## What biaxial strain in the (11-20) plane gives AlCuSeS (R3m) the mean nearest-neighbour distance we want?

We want the biaxial strain in the (11-20) plane at which AlCuSeS (R3m) has a mean nearest-neighbour distance of 2.283 Å, to within 0.001 Å, and we find it with PBE calculations in the unnamed plane-wave code. Runs are possible at -2.25, -1.5, -0.75 and 0 %, and at no other settings.

To begin with, a run at -1.5 % gives 2.277 Å. Physics gives a clear hint here, since stretching a crystal usually moves its atoms apart. As the value so far is too low, the next step is 0 %, which yields 2.286 Å. A linear estimate from the last two runs points to about -0.50 %. The nearest setting we can use is -0.75 %, and it gives 2.281 Å. The search ends without a match. Settings -0.75 % and 0 % sit next to each other and bracket the target of 2.283 Å, but both results miss it by more than the tolerance. Of the two, -0.75 % comes closer, with 2.281 Å. Drawing a straight line between them puts the target at roughly -0.45 %.